Goal: find which of 11 single layers that contain nitrogen has an electron affinity of 2.1 eV, within 0.1 eV. We calculate the electron affinity one candidate at a time with r2SCAN in VASP. From earlier calculations we already know the mean nearest-neighbour distance for every candidate. Here they are:

| candidate | mean nearest-neighbour distance (Å) |
|---|---|
| AlB3N4 | 1.494 |
| Al3BN4 | 1.617 |
| B2AsN | 1.594 |
| AlBN2 | 1.532 |
| B2SbN | 1.653 |
| AlN | 1.792 |
| GaN | 1.841 |
| Ga3P2N | 1.979 |
| B3P2N | 1.592 |
| AlB2N3 | 1.514 |
| ZrNCl | 2.344 |

The choice is guided by earlier results for single layers that contain nitrogen, where a larger mean nearest-neighbour distance mostly came with a larger electron affinity.

1. We started with ZrNCl. Its electron affinity comes out at 4.7 eV.
2. Since the value exceeds the target, the next candidate is AlN, whose mean nearest-neighbour distance is smaller at 1.792 Å. Its result is 2.1 eV.

This is the crystal we were looking for, found after two runs.